Tuning the density of InSb (zinc blende) by biaxial strain in the (110) plane

Problem: for InSb (zinc blende), which biaxial strain in the (110) plane brings the density to 5.639 g/cm³ within 0.010 g/cm³? Each trial is an r2SCAN calculation in VASP. The search is restricted to -1, 0, +1 and +2 %, since no other settings can be run.

At 0 %, the first run gives 5.570 g/cm³. The value is too low. We know that stretching a crystal usually lowers its density, so -1 % is the setting to try, and it yields 5.644 g/cm³. Close enough to 5.639 g/cm³, within the tolerance. Done.